**Hf2GeSnO8 (Immm): finding the strain along [100] under uniaxial stress that gives the wanted mean nearest-neighbour distance**

The mean nearest-neighbour distance of Hf2GeSnO8 (Immm) should come to 1.9869 Å (tolerance 0.0006 Å). The strain along [100] under uniaxial stress is varied, and each setting is calculated with SevenNet-l3i5+D3(BJ) in SevenNet 0.13.0. The available settings are -2.4, -1.2, 0, +1.2 and +2.4 %, and no others can be run.

Starting at 0 %, the calculation gives 1.9830 Å. Stretching a crystal usually moves its atoms apart. With the value too low, that points to +2.4 % as the next setting. Result: 1.9885 Å.

Straight-line estimate: +1.7 %. The run at +1.2 %, nearest to it, yields 1.9857 Å. No setting meets the tolerance. The target of 1.9869 Å lies between the results of +1.2 % and +2.4 %, which are neighbours, but neither is close enough. Closest is +1.2 %, at 1.9857 Å. A straight line between the two results reaches the target at about +1.7 %.